Tuning the density of LaP (rock salt) by biaxial strain in the (001) plane

Sought: the biaxial strain in the (001) plane that gives LaP (rock salt) a density of 4.946 g/cm³ ± 0.030 g/cm³. Method: PBE. Program: Quantum ESPRESSO. Calculations are available only at -3, -1.5, 0, +1.5 and +3 %.

At 0 %, the calculation yields 5.089 g/cm³. It is known that stretching a crystal usually lowers its density. As the value so far is too high, the search continued with +1.5 %. The result was 4.965 g/cm³. This satisfies the tolerance for the target value 4.946 g/cm³, and the search ends after two runs.